A target maximum zone-centre phonon frequency without LO shift among crystals of the CsCl type

We searched 11 crystals of the CsCl type for one with a maximum zone-centre phonon frequency without LO shift of 168.86 cm⁻¹, within 5.00 cm⁻¹, computing the maximum zone-centre phonon frequency without LO shift of each candidate in turn with SevenNet-l3i5 in SevenNet.

Earlier calculations provide the mean nearest-neighbour distance for the candidates, as summarised in the table.

| candidate | mean nearest-neighbour distance (Å) |
|---|---|
| AlCo | 2.4721 |
| TiPt | 2.7537 |
| CuIr | 2.5770 |
| FeNi | 2.4471 |
| SrMg | 3.6291 |
| MnPt | 2.7084 |
| AlRh | 2.6030 |
| TiFe | 2.5597 |
| AlNi | 2.4996 |
| AlIr | 2.6128 |
| TaNb | 2.8764 |

Since crystals of the CsCl type with a larger mean nearest-neighbour distance have mostly shown a lower maximum zone-centre phonon frequency without LO shift in earlier results, the candidates are chosen with this in mind.

For AlNi, the first candidate, the maximum zone-centre phonon frequency without LO shift is 275.06 cm⁻¹. Since the result is too high, we chose TaNb, whose mean nearest-neighbour distance is larger at 2.8764 Å, and obtained 165.60 cm⁻¹. The result falls within the tolerance, so this is the crystal the search was looking for.